Among 12 crystals of 5 elements, which reaches an estimated Vickers hardness of 5.48 GPa to within 0.10 GPa? Calculations with UPET at the PET-MAD-S 1.6 level, one crystal at a time, decide it.

Earlier calculations give the mean nearest-neighbour distance of each candidate:

| candidate | mean nearest-neighbour distance (Å) |
|---|---|
| Al3Ga2InSb4P2 (C2) | 2.549 |
| Al3Ga2InAs3P3 (Cm) | 2.403 |
| Ga2In2Sb2AsP (Cm) | 2.544 |
| AlGaIn2SbAs3 (Pmm2) | 2.548 |
| Al5InSbAs3P2 (P1) | 2.448 |
| Al2Ga4In2As5N3 (Pm) | 2.144 |
| GaInB2Sb2P2 (P3m1) | 2.171 |
| Al2GaIn2B3P8 (Pm) | 2.175 |
| AlGa5As3P2N (Pm) | 2.258 |
| AlGaIn4Sb2As4 (P3m1) | 2.581 |
| Ga2In2SbAsP2 (P1) | 2.464 |
| AlGaInSb2P (C222_1) | 2.566 |

Among crystals of 5 elements, a larger mean nearest-neighbour distance has mostly gone with a lower estimated Vickers hardness in earlier results. The choice follows this.

1. Starting with Al2GaIn2B3P8, the estimated Vickers hardness comes out as 9.23 GPa.
2. Above the target, hence AlGaInSb2P next, whose mean nearest-neighbour distance of 2.566 Å is larger. Result: 4.48 GPa.
3. The last two results, joined by a straight line, suggest a mean nearest-neighbour distance of roughly 2.484 Å. The remaining candidate nearest to it, Ga2In2SbAsP2 at 2.464 Å, yields 4.89 GPa.
4. Below the target, hence Al3Ga2InAs3P3 next, whose mean nearest-neighbour distance of 2.403 Å is smaller. Result: 6.08 GPa.
5. From a straight line through the last two points, the mean nearest-neighbour distance should be near 2.434 Å. We choose Al5InSbAs3P2, with 2.448 Å, and obtain 5.50 GPa.

This lies close enough to the target of 5.48 GPa, which makes this crystal the answer.